Calculations with PBE in the unnamed code were used to find the strain along [0001] under uniaxial stress at which the density of Ga3InO6 (R3) is 6.38 g/cm³, within 0.01 g/cm³. There are no runs outside -1.2, 0, +1.2 and +2.4 %, so intermediate settings cannot be checked.

The initial calculation at 0 % gives 6.46 g/cm³.

The value so far is too high. Since stretching a crystal usually lowers its density, the next setting to try is +2.4 %, which gives 6.38 g/cm³. This meets the target within the tolerance. Total: two runs.